Using r2SCAN+rVV10 in the unnamed code, we calculate the change in volume per atom of Si4Ge5Pb2C (P3m1) at several settings of the pressure, looking for the one that gives -7.29 % within 0.30 %. Runs are available at 1.5, 3, 4.5 and 6 GPa and at no other settings.

Starting at 3 GPa, the calculation returns -5.08 %.

Since the value is too high and one run gives no direction, we probe at 4.5 GPa. This gives -7.12 %.

We are now close enough to the target of -7.29 %, and the search is complete after two runs.